### Finding the biaxial strain in its plane that gives WMoS4 (single layer) a wanted minimum direct gap

Using GLLB-SC in GPAW 26.7.0, we look for the biaxial strain in its plane at which the minimum direct gap of WMoS4 (single layer) comes to 2.580 eV, with a tolerance of 0.020 eV. Before these calculations, we relax the crystal structures with PBEsol. Our runs are limited to the settings -1.5, -0.75, 0, +0.75 and +1.5 %.

At 0 %, our first run yields 2.478 eV. We are below the target but cannot yet tell which way to go, so we run at -1.5 % as well. This gives 2.619 eV. From a linear estimate based on the last two runs, we expect the target near -1.09 %. We run at -0.75 %, the closest available setting, and obtain 2.570 eV. The result falls within the tolerance, so no further run is needed.